## A crystal with the wanted minimum direct gap among films with (100) faces

I looked for a minimum direct gap of 4.31 eV, within 0.08 eV, among 9 films with (100) faces. Each candidate was calculated in turn, using PBE in VASP 6.6.1. These are the mean nearest-neighbour distances from earlier calculations, one per candidate.

| candidate | crystal structure | film | mean nearest-neighbour distance (Å) |
|---|---|---|---|
| LaTi2TaO8(100) | I-4m2 | 3.5 Å | 1.8601 |
| Al6Ga4As5P5(100) | – | 8 Å, P at the surface | 2.3941 |
| MgZnTe2(100) | Pmn2_1 | 6.7 Å | 2.6663 |
| SnO2(100) | I-4 | 10.0 Å | 1.9740 |
| CsLiTeO4(100) | I-4 | 6.0 Å | 1.9769 |
| LaTaSi2O8(100) | I-4m2 | 6.9 Å | 1.7406 |
| Al3AsP2(100) | Pmn2_1 | 9.9 Å | 2.3743 |
| Ag3BrCl2(100) | Immm | 4.0 Å | 2.5074 |
| ZnSO4(100) | I-4 | 10.0 Å | 1.5594 |

For films with (100) faces, earlier results show a clear trend. A larger mean nearest-neighbour distance usually means a smaller minimum direct gap. So I picked candidates with that in mind. I started with Ag3BrCl2(100), which gave 2.58 eV. The result was below the target. So I went to a smaller mean nearest-neighbour distance and chose LaTi2TaO8(100) (1.8601 Å). That gave 2.84 eV. Too low. Next was ZnSO4(100), with a smaller mean nearest-neighbour distance of 1.5594 Å. The result was 4.30 eV. This one fits, so I stopped here.